Picking a crystal by its band gap among crystals of space group I4_1/amd

Out of 10 crystals of space group I4_1/amd, we want the one with a band gap of 0.796 eV, give or take 0.070 eV. Each candidate gets its own PBEsol run in CP2K 2026.2. Structures first, then these numbers. The structures were relaxed with r2SCAN.

For each candidate we already know the mean atomic mass. Here it is:

```
candidate,mean atomic mass (u)
Ta2CN,96.98
BaAg2O2,77.01
SrAg2O2,67.07
LiTiO2,21.70
WB,97.33
CaAg2O2,57.56
LuPO4,44.99
CdCu2,79.83
SrCu2O2,49.34
Ag2PbO2,90.99
```

Earlier results on crystals of space group I4_1/amd tell us something. Mean atomic masses and band gaps mostly move in opposite directions there. A higher mean atomic mass points to a smaller band gap. That guides the search.

Start with SrAg2O2. It comes out at 1.320 eV. Above target. Next is BaAg2O2, whose mean atomic mass is higher, at 77.01 u. We get 1.646 eV. The rule of thumb didn't hold for BaAg2O2. Its result is further from the target. The mean atomic mass alone doesn't decide it. We carry on. To bring the value down, Ag2PbO2 is taken next, with a higher mean atomic mass of 90.99 u. It gives 0.787 eV. That is within the tolerance of the target. So we have found it, after three runs.